**On the biaxial strain in the (001) plane required for a given mean nearest-neighbour distance of YAlGaN3 (Imm2)**

The aim is to find the biaxial strain in the (001) plane at which the mean nearest-neighbour distance of YAlGaN3 (Imm2) equals 2.1055 Å, within a tolerance of 0.0020 Å. The calculations use PET-OMat-S in UPET. The set of settings at which calculations were possible is limited to 0, +0.8, +1.6 and +2.4 %.

A first run is made at 0 %, giving 2.1004 Å. The value obtained so far is too low. Since stretching a crystal usually moves its atoms apart, the next run uses +0.8 %, which gives 2.1088 Å. No available setting meets the target. The target of 2.1055 Å lies between the results for the neighbouring settings 0 % and +0.8 %, yet neither result falls within the tolerance. The closer of the two is +0.8 %, with 2.1088 Å. Linear interpolation between them reaches the target at approximately +0.49 %.